The goal is a minimum direct gap of 6.97 eV, within 0.01 eV, for YTaO4 (P2/c). The setting to adjust is the biaxial strain in the (010) plane, and each run uses GLLB-SC in GPAW. The crystal structures were relaxed beforehand with PBE, a different method from the one used for these values. Runs can only be set up at the following settings: -1, 0, +1 and +2 %.

The first run, at 0 %, gives 7.01 eV. This is too high, and a single run does not show which way to go, so a second run is made at +1 %. It gives 6.97 eV. With this, the result is within the tolerance and we stop after two runs.